Question: at which share of Pd replaced by Ir does the density of states near the Fermi level of NiPdSi (P-62m) reach 0.40 states/eV per atom, within 0.01 states/eV per atom? Calculations with PBEsol in VASP are used to find out. Runs can be done only at 0, 33.3, 66.7 and 100 %.

Beginning with 66.7 %, the value comes out at 0.47 states/eV per atom. Since the value is too high and the trend is unknown, a test run follows at 0 %: 0.27 states/eV per atom.

Drawing a straight line through the two latest results points to roughly 43 %. At 33.3 %, the nearest setting, the value is 0.40 states/eV per atom. That is within the tolerance of the target, so the search stops here.